For Sb3AsTe3Se3 (Cm), the pressure is sought at which the lattice parameter a equals 14.1096 Å within 0.0200 Å. All runs use PBE+D3(BJ) in VASP. Of all possible settings, only 0, 2, 4 and 6 GPa are covered by calculations.

A first calculation at 2 GPa returns 14.2266 Å.
So far the result is too high, and pressure usually shortens the lattice parameters. The search therefore moves to 6 GPa, which gives 13.9993 Å.
On a straight line through the previous two results the target falls at about 4.1 GPa. Running at 4 GPa, the nearest setting, gives 14.1072 Å.
That result meets the target of 14.1096 Å within the tolerance, so no further runs are needed.